### Search for a target band gap among crystals of space group F-43m that contain oxygen

Using AM05 in SIESTA 5.4.2, the band gap is calculated for candidates from a set of 8 crystals of space group F-43m that contain oxygen, one after another, until one reaches 4.829 eV within 0.200 eV. Values of the volume per atom for the candidates are known from earlier calculations and are collected below.

| candidate | volume per atom (Å³) |
|---|---|
| NaLiTi4O8 | 11.05 |
| CsLiWO4 | 21.51 |
| BaSrNiMoO6 | 12.45 |
| SiCO4 | 13.61 |
| SrMgHfTiO6 | 12.51 |
| BaMgHfTiO6 | 12.86 |
| Hg4TeO7 | 17.54 |
| HfSiO4 | 23.13 |

Earlier results for crystals of space group F-43m that contain oxygen indicate that the volume per atom and the band gap mostly rise together. Candidates with a larger volume per atom are therefore expected to have a larger band gap.

1. For the first candidate, BaSrNiMoO6, the calculated band gap is 0.483 eV.
2. The value falls short of the target. The next choice is CsLiWO4, which has a larger volume per atom of 21.51 Å³, and the calculation gives 4.764 eV.

Since this result is within the tolerance of the target value, the search among the candidates is complete.